Which of 13 crystals of space group R-3c has a minimum direct gap of 6.97 eV, within 0.20 eV? We calculate the minimum direct gap for one candidate at a time, with HSE06@PBE in GPAW 26.7.0. The structures themselves were not relaxed here. That was done before, with r2SCAN. For each candidate, the table shows its known mean atomic mass.

| candidate | mean atomic mass (u) |
|---|---|
| K6Br4O | 51.84 |
| Lu2Te3 | 146.55 |
| ZnCS3 | 34.71 |
| MgGeO3 | 28.99 |
| LaGaO3 | 51.33 |
| GaBO3 | 25.71 |
| CdCO3 | 34.48 |
| LuAsO3 | 59.58 |
| In2O3 | 55.53 |
| LiNO3 | 13.79 |
| ZnCO3 | 25.08 |
| NaBiO3 | 55.99 |
| Lu2Se3 | 117.37 |

For crystals of space group R-3c, earlier results point one way. When the mean atomic mass is higher, the minimum direct gap is mostly smaller. That helps decide which candidate to try.

The first candidate is Lu2Te3. Its minimum direct gap comes out at 2.12 eV.

The result is below the target. We turn to a crystal with a lower mean atomic mass: LaGaO3, at 51.33 u. Its result is 5.36 eV.

That is too low. So the next crystal should have a lower mean atomic mass. We pick ZnCO3, with 25.08 u. It gives 6.86 eV.

That does it. ZnCO3 gives 6.86 eV, within range of 6.97 eV.